Using SevenNet-0 in SevenNet 0.13.0, we vary the pressure for HfTaN2 (P-6m2) until its density comes to 14.73 g/cm³, within 0.02 g/cm³. Keep in mind that runs can be done only at 0, 2, 4, 6 and 8 GPa.

Starting at 4 GPa, we get 14.61 g/cm³.
Our value is too low. It is known that pressure raises the density. Following that, we try 6 GPa and obtain 14.70 g/cm³.
The step helped but did not go far enough. At 8 GPa, further along, the result is 14.79 g/cm³.
There is no setting that works here. The target of 14.73 g/cm³ falls between the results for 6 GPa and 8 GPa, two neighbouring settings, and both miss it by more than the tolerance. 6 GPa is nearer, at 14.70 g/cm³. A straight-line estimate gives about 6.7 GPa.

The runs described above are listed here in the sequence in which they were done.

```
pressure (GPa),density (g/cm³)
4,14.61
6,14.70
8,14.79
```